At which pressure does Ta4CN3 (R-3m) have a density of 14.939 g/cm³? We accept a deviation of 0.020 g/cm³. The calculations use CHGNet 0.3.0 in the chgnet package. Pick the setting from this list: 0, 2.5, 5 and 7.5 GPa. Other values cannot be run.

The search starts at 0 GPa, with a result of 14.681 g/cm³. The current value is too low. Because pressure raises the density, the next setting is 5 GPa. This run gives 14.988 g/cm³. The results at 0 GPa and 5 GPa bracket the target. Next we run at 2.5 GPa, between the two. It gives 14.866 g/cm³. We stop here. The target of 14.939 g/cm³ lies between the values from 2.5 GPa and 5 GPa, and no setting lies between them. Both values are outside the tolerance. 5 GPa comes closest with 14.988 g/cm³. Interpolation gives an estimate of about 4.0 GPa.

The next table shows every run described above, in order.

| pressure (GPa) | density (g/cm³) |
|---|---|
| 0 | 14.681 |
| 5 | 14.988 |
| 2.5 | 14.866 |